The task is to find the biaxial strain in the (0001) plane at which CdSe (wurtzite) has a mean nearest-neighbour distance of 2.6451 Å, within 0.0010 Å. The runs use PBEsol in VASP. The setting must be one of -0.75, 0, +0.75 and +1.5 %, as no other runs are possible.

Starting at 0 %, the result is 2.6363 Å. The value so far is too low. Since stretching a crystal usually moves its atoms apart, the next setting is +1.5 %, which gives 2.6488 Å. By a linear estimate from the last two runs, the target lies near +1.06 %. The closest setting available, +0.75 %, gives 2.6448 Å. That result is close enough to the target of 2.6451 Å, and the search stops after three runs.